**Finding the pressure that gives Al4Sb2AsP (Pm) the wanted minimum direct gap**

The aim is to locate the pressure for which Al4Sb2AsP (Pm) has a minimum direct gap of 0.89 eV, accurate to 0.01 eV, and PySCF 2.15.1 calculations at the RPBE+D3(BJ) level serve this purpose. The structures had been optimised beforehand with PBE, a different method from that of the present calculations. Calculations are available only at 0, 1.5, 3 and 4.5 GPa, so the answer has to be drawn from these settings.

Starting at 4.5 GPa, one obtains 0.72 eV. A value that is too low at the very end of the range leaves only the settings on one side to be tried, and the search accordingly moved to 3 GPa, where the result was 0.78 eV.

On a linear estimate the target lies at about 0.3 GPa, and at 0 GPa, the nearest setting available, one obtains 0.89 eV. Since this meets the target of 0.89 eV within the tolerance, the search ended here, having required three runs in all.